Using PBEsol in Quantum ESPRESSO, we searched for the thickness of a film with (100) faces that brings the electron affinity of Al2O3 (C2/m) to 2.52 eV, with a tolerance of 0.01 eV. Only the settings 5.7, 11.5, 17.2 and 22.9 Å were available for runs, and no values between them have been computed.

A first run at 22.9 Å yielded 2.50 eV. After the first run, made at an extreme of the range, came out too low, the direction of the search was fixed, and the following run at 17.2 Å produced 2.52 eV. This lies within the tolerance, so the search ended here after two runs.